Calculations with PET-OMat-S in UPET search 14 crystals of space group P4_2/mmc for a mean nearest-neighbour distance of 2.698 Å, within 0.030 Å. One candidate is calculated at a time.

The table lists the candidates with their known mean atomic mass.

```
candidate   mean atomic mass (u)
PdSe                       92.70
PdO                        61.21
CuO                        39.77
SrLiN                      36.19
NiS                        45.38
MnPtSb                    123.93
LiCuS                      34.18
MnInNiAu                  106.36
GaAuPd2                   119.88
BaCaLuAsO6                 52.33
MnNi2Si                    50.10
InAuPd2                   131.16
CdO                        64.20
NiSe                       68.83
```

Among crystals of space group P4_2/mmc, a higher mean atomic mass mostly goes with a larger mean nearest-neighbour distance, according to earlier results. The search made use of this.

First, InAuPd2 is tried. It gives a mean nearest-neighbour distance of 2.810 Å.

This exceeds the target. GaAuPd2 is chosen next, since its mean atomic mass of 119.88 u is lower. The result is 2.684 Å.

This crystal is the one sought. The search needed two runs in total.